### Setting the band gap of Ga3AlAs4 (P3m1) by varying the biaxial strain in the (0001) plane

For Ga3AlAs4 (P3m1), we look for the biaxial strain in the (0001) plane that brings the band gap to 0.488 eV, within 0.007 eV. The runs are done with PBEsol in GPAW 26.7.0. Runs can only be done at 0, +0.5, +1 and +1.5 %. Nothing in between is available.

The search begins at 0 %, with a result of 0.617 eV. With the first run at an extreme setting giving too high a value, there was only one way to go, and +1 % was run next, giving 0.536 eV.

A straight line through the two latest runs crosses the target at about +1.59 %. The run at +1.5 %, nearest to this, gives 0.485 eV. This lies within the tolerance, and the search ends.